### Looking through crystals of space group C222 for the right band gap

Among 11 crystals of space group C222, I looked for one with a band gap of 1.487 eV, within 0.200 eV, calculating one at a time with HSE03 in VASP. Relaxation of the structures was done earlier, with PBEsol.

For guidance I had the mean atomic mass of all candidates already, as in this table.

| candidate | mean atomic mass (u) |
|---|---|
| HfTi3O8 | 38 |
| ZrSi2O6 | 27 |
| ZnCd3P8 | 54 |
| ZrGe2O6 | 37 |
| ZrHfTi2O8 | 41 |
| Si2SnO6 | 30 |
| Zn3CdP8 | 46 |
| Cr2WSi6 | 51 |
| ZrSi4GeO12 | 26 |
| ZrHfGe2O8 | 45 |
| Si2GeO6 | 25 |

The guide here was a trend from earlier results for crystals of space group C222, in which a higher mean atomic mass mostly comes with a smaller band gap. I started with Si2SnO6, which gave 4.835 eV. To bring the value down, I chose ZrHfGe2O8, with a higher mean atomic mass of 45 u, and it gave 4.520 eV. That is too high, so the next candidate needed a higher mean atomic mass: ZnCd3P8, with 54 u. It gave 1.370 eV. That puts it within the tolerance, so I stopped the search with this crystal.